Find the share of Ba replaced by Sr for which the mean nearest-neighbour distance of Ba3Zr2SnO9 (Cmmm) equals 2.253 Å, within 0.002 Å. The calculations use PBEsol and run in SIESTA. A calculation is possible at 0, 33.3, 66.7 and 100 %, but at no other setting.

First, a run at 66.7 %. This gives 2.228 Å. Too low. With one point we cannot tell which way to move. So we try 100 %. The result is 2.213 Å. The last two runs define a straight line. On it, the target lies at roughly 11 %. The closest setting we can use is 0 %, which gives 2.252 Å. The result lies within the tolerance. We are done after three runs.